The question here is at which biaxial strain in the (001) plane the lattice thermal conductivity at 300 K of InAlSb2 (P-4m2) reaches 13.3 W/(m K), within 0.1 W/(m K). We'll answer it with PBEsol calculations in VASP 6.6.1. The runs are limited to -2.25, -1.5, -0.75 and 0 %, with nothing in between.

The first run, at -1.5 %, gives 12.4 W/(m K).

We're under the target. To see which way things go, we try -2.25 %, and that gives 11.8 W/(m K).

That step took us further off, so we switch sides and try 0 %. It gives 13.3 W/(m K).

This result meets the target within the tolerance, and with three runs made, we're finished.